We now ask at which strain along [001] under uniaxial stress the transverse strain of Co3PdB2 (Fmm2) reaches -1.099 %, to within 0.100 %, and we answer this with calculations using PBEsol in VASP 6.6.1. The calculations, however, can be carried out only at -3, -1.5, +1.5 and +3 %, so any answer has to come from among these settings.

Starting at -3 %, we obtain 1.197 %.

To correct a value that is too high, we use the fact that a crystal that is stretched in one direction usually shrinks across it. It points to -1.5 % as the next setting, for which we find 0.586 %.

If we draw a straight line through the last two results, it meets the target at roughly +2.6 %. We therefore run at +3 %, the closest setting available, and obtain -1.102 %.

This meets the target of -1.099 % within the tolerance, which brings the search to an end.